**Screening crystals that contain arsenic for a target band gap**

Among 12 crystals that contain arsenic, the task is to find a crystal whose band gap is 1.213 eV to within 0.100 eV. The band gap is calculated with HSE06@PBE, in GPAW 26.7.0, candidate by candidate. Before the calculations, the structures were relaxed using PBE.

The table gives the known mean atomic mass for every candidate.

| candidate | mean atomic mass (u) |
|---|---|
| Al2Ga2InSb2As3 (Cm) | 78 |
| B3SbAs2 (Imm2) | 51 |
| MgSiAs2 (I-42d) | 51 |
| Li2NbAsO6 (R-3) | 28 |
| Al2Ga2SbAs3 (Cm) | 67 |
| TaAsO5 (Pnma) | 48 |
| Al2In2AsP3 (Pmm2) | 56 |
| AlB4Sb2As3 (Imm2) | 54 |
| As2Te3 (C2/m) | 107 |
| BaMg2As2 (P-3m1) | 67 |
| LiGaAsCl (I2_12_12_1) | 47 |
| AlGa5As6 (C222) | 69 |

In crystals that contain arsenic, as earlier results show, a smaller band gap mostly accompanies a higher mean atomic mass. The search uses this as a guide.

The search starts with AlGa5As6, which gives 1.029 eV.

That is too low. The next candidate has a lower mean atomic mass: Al2Ga2SbAs3 (67 u), which gives 1.196 eV.

Close enough to 1.213 eV, so this crystal is the one looked for.